Selecting one of the crystals that contain carbon by mean nearest-neighbour distance

I looked among 15 crystals that contain carbon for a mean nearest-neighbour distance of 2.6868 Å, within 0.0200 Å. The mean nearest-neighbour distance was calculated for one candidate after another, with revPBE in GPAW.

The known mean atomic mass of the candidates is as follows.

| candidate | mean atomic mass (u) |
|---|---|
| ZrMoC2 (P4/mmm) | 52.8 |
| Zr4CN3 (Pm-3m) | 52.4 |
| SiC (P3m1) | 20.0 |
| Hf4CN3 (Pm-3m) | 96.0 |
| HfTaC2 (P4/mmm) | 95.9 |
| TaMoCN (P3m1) | 75.7 |
| MgAu2C2 (P-3m1) | 88.5 |
| Y3PbC (Pm-3m) | 97.2 |
| ScAuC (P6_3mc) | 84.6 |
| HfC (NiAs type) | 95.3 |
| ScC2 (P6/mmm) | 23.0 |
| Ta2VMoC2 (P3m1) | 88.8 |
| Ti4CN3 (Pm-3m) | 30.7 |
| VWC2 (Pmm2) | 64.7 |
| SiC (NiAs type) | 20.0 |

For crystals that contain carbon, earlier results indicate that a higher mean atomic mass mostly goes with a larger mean nearest-neighbour distance, and I chose the candidates with this in mind.

A first run for HfTaC2 gives 2.2845 Å.

Since the result is too low, the next candidate has a higher mean atomic mass. I chose Y3PbC (97.2 u), which gives 2.6749 Å.

This crystal meets the target of 2.6868 Å, and I ended the search here.